# Finding the biaxial strain in the (0001) plane at which Si3Ge3N8 (R3) has a desired density

The aim was to find the biaxial strain in the (0001) plane at which Si3Ge3N8 (R3) attained a density of 4.81 g/cm³ within 0.01 g/cm³. Calculations were performed with LDA in GPAW. Only the settings -1.6, -0.8, 0, +0.8 and +1.6 % were available for the calculations.

The search began at +0.8 %, which gave 4.70 g/cm³. The next step followed from the fact that stretching a crystal usually lowers its density. Given that the value so far was too low, 0 % was evaluated and produced 4.76 g/cm³. Drawing a straight line through the last two points gave an estimate of about -0.67 %. The nearest available setting was -0.8 %, which gave 4.82 g/cm³. With this value within the tolerance, the search ended.